# Matching a wanted volume per atom within crystals that contain hafnium: a computational search

Which of 12 crystals that contain hafnium has a volume per atom of 16.2 Å³, within 0.2 Å³? We calculate the volume per atom one candidate at a time with r2SCAN in the unnamed code. The candidates and their known mean atomic mass are as follows.

| candidate | mean atomic mass (u) |
|---|---|
| Li2HfWO6 (P4/m) | 47.2 |
| HfTi2RuO8 (Pm) | 41.9 |
| HfTi2RuN4 (P4mm) | 53.9 |
| HfWSi4 (F222) | 79.1 |
| HfSi2Ge3N8 (Pm) | 40.3 |
| HfSi7C8 (Pm) | 29.4 |
| Ba2HfNbO6 (P4/mmm) | 64.2 |
| Zr3HfSe8 (Pmmm) | 90.3 |
| HfTaVC3 (Imm2) | 74.4 |
| Ba3HfTi2O9 (P-3m1) | 55.3 |
| HfNb3CN3 (Amm2) | 63.9 |
| Hf3CN2 (P-3m1) | 95.9 |

In earlier results for crystals that contain hafnium, candidates with a higher mean atomic mass were mostly those with a larger volume per atom. This informs which one we try next. Starting with Ba2HfNbO6, we obtain a volume per atom of 14.2 Å³. Since the value falls short, we try HfWSi4, whose mean atomic mass is higher at 79.1 u. It gives 14.7 Å³. The result is below the target. Next is Zr3HfSe8, with a higher mean atomic mass of 90.3 u, giving 23.6 Å³. No crystal matching the target of 16.2 Å³ was found. Following the search rule, the results point to a mean atomic mass between 79.1 u and 90.3 u, yet no untried candidate lies in that interval. The closest result was for HfWSi4, at 14.7 Å³.